**Target minimum direct gap for CuAgO (Cmcm): search over biaxial strain in the (100) plane**

The search looks for the biaxial strain in the (100) plane that brings the minimum direct gap of CuAgO (Cmcm) to 0.98 eV within 0.01 eV, using PBEsol calculations in GPAW. The available settings are -3, -1.5, 0, +1.5 and +3 %. Runs at other settings are not possible.

Run 1 at 0 %: 1.02 eV.

To find the direction from a result that is too high, a second run is made at -3 %, giving 0.94 eV.

From a straight line through the last two results, the target lies near -1.5 %. At -1.5 %, the closest available setting, the result is 0.98 eV.

The tolerance is met, which completes the search after three runs.